Calculations with PBE, performed with GPAW, are used to establish at which biaxial strain in the (100) plane the mean nearest-neighbour distance of Co2SiGe (P2_1) comes to 2.3444 Å within 0.0010 Å. The settings open to calculation are restricted to -2.4, -1.6, -0.8 and 0 %.

The search is begun at -1.6 %, where 2.3302 Å is obtained. Because the current result is too low and stretching a crystal usually moves its atoms apart, the search proceeds to 0 %. The value found there is 2.3448 Å. The tolerance is thereby met, and no further runs are needed. By interpolation between the calculated points, exactly 2.3444 Å would be obtained at about -0.044 %.